### Search among crystals of space group C2/c for a crystal with a given volume per atom

Calculations with PBE in VASP 6.6.1 were run on one candidate at a time to find which of 12 crystals of space group C2/c had a volume per atom of 21.3 Å³, within 0.4 Å³. The table below gives the known mean atomic mass of each candidate.

```
candidate,mean atomic mass (u)
Sr3Ni2As4,75.55
Er2Cr2Al,93.10
Zr3HfO8,48.35
ScTaO4,48.32
Li2ZrO3,25.52
MgZnGe2O6,33.09
GeO2,34.88
Sm2Cr3Ge5,81.99
Dy2Co3Ge5,86.49
VMn2P12,35.50
Na2TaNbO6,41.58
HoNi8Ge3,71.03
```

In earlier results for crystals of space group C2/c, a larger volume per atom was mostly found where the mean atomic mass was higher. This trend guided the search.

For the first candidate, Li2ZrO3, the calculated volume per atom was 10.4 Å³. To bring the value up toward the target, Sm2Cr3Ge5 was taken next for its higher mean atomic mass of 81.99 u. The result was 18.3 Å³. The value was too low. The search moved to a higher mean atomic mass with Er2Cr2Al (93.10 u), which gave 21.1 Å³. The candidate Er2Cr2Al gave 21.1 Å³, which met the target, and the search stopped after three runs.